Using CP2K 2026.2 with LDA, I determine at which pressure the lattice parameter a of Si4Ge5Pb2C (P3m1) is 3.312 Å, to within 0.004 Å. I can run the calculations only at the following settings: 0, 1.5, 3 and 4.5 GPa.

The first run, at 0 GPa, gives 3.395 Å. So far the value is too high. It is known that pressure usually shortens the lattice parameters. I therefore choose 3 GPa as the next setting and obtain 3.338 Å.

Drawing a straight line through the last two runs puts the target at roughly 4.4 GPa. I take 4.5 GPa, the nearest available, and get 3.310 Å. This is close enough to 3.312 Å, so no further run is needed.